We searched among 9 crystals that contain tin for one with a mean nearest-neighbour distance of 2.57 Å, within 0.01 Å, calculating the mean nearest-neighbour distance of one candidate at a time with LDA in VASP.

We already had the mean atomic mass for all candidates, as shown in the table.

| candidate | structure | mean atomic mass (u) |
|---|---|---|
| Fe4Si3Sn | R3 | 53 |
| SnPb3S4 | Pm-3m | 109 |
| Cs2SnCl6 | Fm-3m | 66 |
| GeSnO4 | Cmmm | 43 |
| MoSnSeS3 | P3m1 | 65 |
| Cu3Sn | P6_3/mmc | 77 |
| Si3Ge4Sn | R3m | 62 |
| Si3Sn4C | Pmm2 | 71 |
| PtSn2 | Pnnm | 144 |

The choice was guided by earlier results for crystals that contain tin: among them, a higher mean atomic mass mostly came with a larger mean nearest-neighbour distance.

For the first candidate, SnPb3S4, the calculation gave 2.91 Å. Since the last result was too high, a candidate with a lower mean atomic mass was taken. For Si3Sn4C (71 u), 2.40 Å was obtained. Drawing a straight line through the last two results, we estimated that the target lay at a mean atomic mass of about 84 u. The closest remaining candidate was Cu3Sn (77 u), which gave 2.57 Å. This crystal fell within the tolerance, so the search was complete after three runs.